Among 8 crystals that contain tellurium, I want one whose transverse speed of sound is 1.474 km/s, within 0.050 km/s. I run vdW-DF-cx in SIESTA 5.4.2, one candidate after another.

The mean atomic mass of each candidate is already known:

```
candidate	structure	mean atomic mass (u)
GeTe	R3m	100
CdTe	zinc blende	120
Al3CuP2Te2	P-4m2	58
CaZnTe2	R-3m	90
MgTe	rock salt	76
CdTe	rock salt	120
GaAgTe2	P-4m2	108
In2CdTe4	I-4	122
```

I rely on a trend seen in earlier results for crystals that contain tellurium: a higher mean atomic mass usually means a lower transverse speed of sound. First candidate: GaAgTe2. Result: 1.709 km/s. The result is above the target, so the next pick has a higher mean atomic mass. That is CdTe (zinc blende), with 120 u, and it gives 1.437 km/s. This crystal meets the target. Done after two runs.